For NiPd2PtGe4 (Pm), the share of Ge replaced by Si is sought at which the Young's modulus equals 118.46 GPa to within 2.00 GPa. The runs use PET-OMat-S in UPET 0.3.1. Calculations can be done at 0, 25, 50, 75 and 100 % and at no other setting.

A first calculation at 75 % yields 147.66 GPa. With the value too high and the direction unknown after one run, the next run is at 50 %. It yields 138.35 GPa. The last step went the right way but not far enough, so the next run is at 25 %, further on. It gives 126.17 GPa. A straight line through the last two runs reaches the target at about 9 %. The nearest setting available is 0 %, which gives 119.39 GPa. The result lies close enough to 118.46 GPa, so the search stops after four runs.